### Matching a target minimum direct gap among crystals that contain nitrogen

The search looked for a minimum direct gap of 8.447 eV, within 0.300 eV, among 12 crystals that contain nitrogen. Each candidate was calculated in turn in Quantum ESPRESSO 7.5 at the PBEsol+D3(BJ) level. Each candidate's mean atomic mass had been known before the search and is given here.

```
candidate,structure,mean atomic mass (u)
Al4SeCN2,I-42m,28
GaN,rock salt,42
AlBN2,P-6m2,16
AlN,wurtzite,20
BN,wurtzite,12
BN,zinc blende,12
P3N5,Imm2,20
GaAlN2,P-4m2,31
Al4CN2O,I-42m,20
CsLiSnN2,P-4m2,57
GaN,zinc blende,42
SiC2N4,Pn-3m,15
```

The search was guided by a trend seen earlier for crystals that contain nitrogen: where the mean atomic mass was higher, the minimum direct gap was mostly smaller.

The search began with SiC2N4, which gave 4.231 eV.

Too low. The search moved to a lower mean atomic mass and chose BN (wurtzite), at 12 u, which gave 8.261 eV.

This crystal matched the target of 8.447 eV, and the search was ended after two runs.